The task is to find the biaxial strain in the (001) plane at which Zr3HfO8 (P-4m2) has a band gap of 5.33 eV, to within 0.03 eV. The calculations use G0W0@PBE in VASP 6.6.1. All structures were first relaxed with PBEsol. Only then were the listed properties calculated, with a different method. Keep in mind that runs exist only for 0, +0.75, +1.5 and +2.25 %, so the answer must be one of these settings.

The search starts at 0 %, and the value there is 5.69 eV.
The search began at one boundary of the settings, where the value proved too high. Moving to the only side left, it tries +1.5 % and finds 5.34 eV.
This is close enough to 5.33 eV to stop, after two runs in total.